Among 9 crystals that contain ruthenium, one with a mean nearest-neighbour distance of 2.60 Å, within 0.01 Å, is sought. Calculations with PBE in GPAW 26.7.0 are run one candidate at a time. The following table lists the candidates with their mean atomic mass, known beforehand.

```json
[
  {"candidate": "Ti2Ru (antifluorite)", "mean atomic mass (u)": 65.6},
  {"candidate": "V2CoRuSi2 (Pmn2_1)", "mean atomic mass (u)": 53.0},
  {"candidate": "MnPdPtRu (Pmmm)", "mean atomic mass (u)": 114.4},
  {"candidate": "Al3NiPtRu (P4mm)", "mean atomic mass (u)": 72.6},
  {"candidate": "TaAlRu2 (P4/mmm)", "mean atomic mass (u)": 102.5},
  {"candidate": "Ru2W (cubic Laves)", "mean atomic mass (u)": 128.7},
  {"candidate": "TiAlRu2 (Heusler)", "mean atomic mass (u)": 69.2},
  {"candidate": "RuTe2 (Pa-3)", "mean atomic mass (u)": 118.8},
  {"candidate": "ZrRu (CsCl type)", "mean atomic mass (u)": 96.1}
]
```

We choose candidates using a trend in earlier results for crystals that contain ruthenium. In these, the mean nearest-neighbour distance is mostly larger when the mean atomic mass is higher. The search begins with TiAlRu2. Its mean nearest-neighbour distance is 2.64 Å. Too high. A crystal with a lower mean atomic mass is next. Ti2Ru has 65.6 u and gives 2.60 Å. This is the crystal we were looking for. No more candidates are needed.